Selecting among crystals of space group P-3m1 that contain germanium by maximum zone-centre phonon frequency without LO shift

The search covers 13 crystals of space group P-3m1 that contain germanium for a maximum zone-centre phonon frequency without LO shift of 481 cm⁻¹ ± 10 cm⁻¹. Each candidate is calculated separately with PBE in GPAW. The table gives the known mean atomic mass of every candidate.

| candidate | mean atomic mass (u) |
|---|---|
| Ge2PbTe3 | 122.54 |
| HfGe | 125.56 |
| GePb | 139.91 |
| Si2Ge | 42.93 |
| Ge2PbSe3 | 98.23 |
| Ni2Ge3 | 67.06 |
| SiGe | 50.36 |
| GeSn2Te2Se | 107.37 |
| CrGeTe2 | 94.96 |
| SiGe3 | 61.49 |
| GeSn2S3 | 67.70 |
| Mg2GeO4 | 26.46 |
| Ge3TeS2 | 68.27 |

For crystals of space group P-3m1 that contain germanium, earlier results link a higher mean atomic mass to a lower maximum zone-centre phonon frequency without LO shift in most cases. This trend guides which candidate comes next.

GeSn2S3 is calculated first and gives 230 cm⁻¹. The result is below target. Next is Mg2GeO4, with a lower mean atomic mass of 26.46 u, giving 776 cm⁻¹. From a straight line through the last two points, the target lies at a mean atomic mass of roughly 48.74 u. SiGe, with 50.36 u, comes closest and gives 467 cm⁻¹. Estimating linearly, the target corresponds to a mean atomic mass of about 49.28 u. Si2Ge, at 42.93 u, is run next and gives 481 cm⁻¹. With this result inside the tolerance, this crystal is the answer. The search ends.